Calculations with PBEsol in VASP search 10 crystals of space group R3 for a degree of spin polarisation near the Fermi level of 71.6 %, within 3.0 %. One candidate is calculated at a time. The table lists the candidates with their mean nearest-neighbour distance. The values come from earlier calculations.

```
candidate,mean nearest-neighbour distance (Å)
ScFe2RuO6,1.9502
Fe2BiSbO6,1.9792
Fe3MoGe4,2.3797
Cr2AlCuTe6,2.6688
MgCuGeSnO6,1.9566
CdCuSiGeO6,1.8722
TiRu2BiO6,2.0079
TiFe3O6,1.9211
LaScRuBiO6,2.0967
NbMn2NiO6,1.9523
```

For crystals of space group R3, earlier results link a larger mean nearest-neighbour distance with a lower degree of spin polarisation near the Fermi level in most cases. The choice of the next candidate followed this rule.

The search starts with MgCuGeSnO6. The result is 100.0 %. The value is too high. The search moves to a larger mean nearest-neighbour distance. LaScRuBiO6, with 2.0967 Å, gives 95.7 %. The result is above the target. So the next candidate has a larger mean nearest-neighbour distance: Fe3MoGe4, at 2.3797 Å. It gives 28.4 %. Of the values computed in three runs, the one for LaScRuBiO6 (95.7 %) came closest. By those results and the search rule, the wanted crystal should have a mean nearest-neighbour distance between 2.0967 Å and 2.3797 Å. No untried candidate falls there, so the search ends without a result.